### Matching a wanted density among crystals that contain tungsten

Here the aim is to find, among 8 crystals that contain tungsten, one with a density of 6.48 g/cm³, within 0.20 g/cm³. The calculations use r2SCAN in GPAW and cover one candidate at a time. The mean atomic mass is already known for all candidates. It is given in the table below.

\begin{tabular}{lr}
\hline
candidate & mean atomic mass (u) \\
\hline
Sr2MgWO6 (I4/m) & 47.9 \\
NbWSiC (R3m) & 79.2 \\
WMo5 (C2/m) & 110.6 \\
Cu7W (Fm-3m) & 78.6 \\
In6WO12 (R-3) & 56.0 \\
WMoN2 (Pmm2) & 77.0 \\
Ir3WO8 (P2/m) & 74.0 \\
TiNbWSi6 (P2) & 54.8 \\
\hline
\end{tabular}

Earlier work on crystals that contain tungsten gives a rule. A higher mean atomic mass mostly means a higher density. The search follows this rule.

In6WO12 is the first candidate. Its density is 7.56 g/cm³. The value is too high. So the search moves to a lower mean atomic mass. The next candidate is Sr2MgWO6 (47.9 u), which gives 6.42 g/cm³. The value is close enough to 6.48 g/cm³. This crystal is therefore the answer.